**A crystal with the wanted electron affinity, picked from films with (11-20) faces that contain oxygen**

Task: among 17 films with (11-20) faces that contain oxygen, find one with an electron affinity of 4.63 eV to within 0.08 eV. Candidates are calculated one after another with LDA in SIESTA. The crystal structures were relaxed beforehand with PBEsol. For a start, here is the band gap of each candidate from earlier calculations.

| candidate | crystal structure | film | band gap (eV) |
|---|---|---|---|
| MgGeO3(11-20) | R-3 | 9.9 Å | 2.5 |
| ScZnGaO4(11-20) | R3m | 8.2 Å | 2.6 |
| LiNbO3(11-20) | R3c | 5.1 Å | 3.5 |
| MgAlGaO4(11-20) | R3m | 6.3 Å | 2.5 |
| TaNbAg2O6(11-20) | R-3 | 10.9 Å | 1.7 |
| AlGaO3(11-20) | R3c | 4.9 Å | 2.0 |
| LiTaO3(11-20) | R3c | 7.7 Å | 3.0 |
| NaNbO3(11-20) | R3c | 5.5 Å | 3.2 |
| MgGaInO4(11-20) | R3m | 5.0 Å | 1.5 |
| AlGaHgO4(11-20) | R3m | 6.3 Å | 1.6 |
| ScGaO3(11-20) | R3c | 7.7 Å | 2.8 |
| MgZn2CdO4(11-20) | P3m1 | 6.6 Å | 1.4 |
| Al2O3(11-20) | R3m | 9.1 Å | 3.3 |
| InGaZnO4(11-20) | R3m | 8.3 Å | 1.5 |
| ZrZnO3(11-20) | R3c | 5.3 Å | 3.0 |
| ZnCdO2(11-20) | P3m1 | 8.4 Å | 0.9 |
| MgZnCd2O4(11-20) | P3m1 | 8.5 Å | 0.9 |

The choice is guided by earlier results for films with (11-20) faces that contain oxygen, where a larger band gap mostly came with a smaller electron affinity.

First candidate: LiNbO3(11-20), with an electron affinity of 3.06 eV.

That falls short. Trying a smaller band gap with AlGaHgO4(11-20) (1.6 eV) gives 5.07 eV.

Linear estimate: a band gap of about 2.0 eV. The nearest remaining candidate is AlGaO3(11-20) at 2.0 eV, which gives 5.10 eV.

Not what the rule of thumb predicted: AlGaO3(11-20) is further off. Band gap isn't everything here. On to the next. Since the value exceeds the target, the next candidate is ScZnGaO4(11-20), whose band gap is larger at 2.6 eV. Its result is 3.50 eV.

Too low, so we chose MgGeO3(11-20), with a smaller band gap of 2.5 eV. It gives 4.64 eV.

So this crystal is the one the search was after. Done after five runs.